The pressure is sought at which the lattice parameter a of MgZnO2 (R3m) reaches 3.20 Å, within 0.01 Å. This is answered by calculations with PBEsol in VASP. No settings other than 0, 2, 4 and 8 GPa can be used for the runs.

The starting point is 0 GPa. There, 3.23 Å is found.

4 GPa is chosen next. The reason is that the current value is too high and pressure usually shortens the lattice parameters. The run at 4 GPa gives 3.20 Å.

With this, the tolerance is met after two runs. No further runs are made.